Task: find the biaxial strain in the (001) plane at which the volume per atom of MgTe (rock salt) reaches 25.755 Å³, within 0.030 Å³. Calculations with PBEsol in Quantum ESPRESSO 7.5 answer this. Runs are possible only at 0, +0.5, +1 and +1.5 %.

Run one: +1 %, giving 26.157 Å³. Because stretching a crystal usually gives it more volume, a value that is too high calls for a move toward +0.5 %. There the result is 25.962 Å³. From the last two runs, a linear estimate gives roughly -0.03 %. 0 % is the nearest setting on offer, and it yields 25.762 Å³. This lies within the tolerance. Done in three runs.